Change in volume per atom of TaVS5 (I4mm) as a function of pressure

Runs with PET-OMAD-S in UPET 0.3.1 are used to find the pressure at which TaVS5 (I4mm) reaches a change in volume per atom of −4.18 %. A deviation of up to 0.40 % is accepted. Runs are possible only at 1, 2, 3 and 4 GPa.

A run at 4 GPa comes first. It gives −9.27 %.
The first run at an extreme setting gave a value that was too low. This leaves settings on one side only. We therefore try 3 GPa. The result is −6.22 %.
A straight line through the last two runs reaches the target at about 2.3 GPa. The nearest available setting is 2 GPa. It gives −3.97 %.
This result meets the target. The search stops after three runs.

The table gives each run in the sequence in which it was done.

```
pressure (GPa)  change in volume (%)
4                              −9.27
3                              −6.22
2                              −3.97
```